## Which thickness of a film with (10-10) faces gives GaSn (NiAs type) the density of states near the Fermi level we want?

I want the density of states near the Fermi level of GaSn (NiAs type) to come to 0.424 states/eV per atom, within 0.010 states/eV per atom, and I search for the thickness of a film with (10-10) faces that achieves this with PBE calculations in CP2K 2026.2. Runs are available at 3.8, 7.6, 11.5 and 15.3 Å and at no other setting.

The first calculation is at 7.6 Å. It gives 0.540 states/eV per atom. Too high, but from one point I do not know which way to move. A second run at 11.5 Å gives 0.422 states/eV per atom. This meets the target of 0.424 states/eV per atom within the tolerance, and the search stops.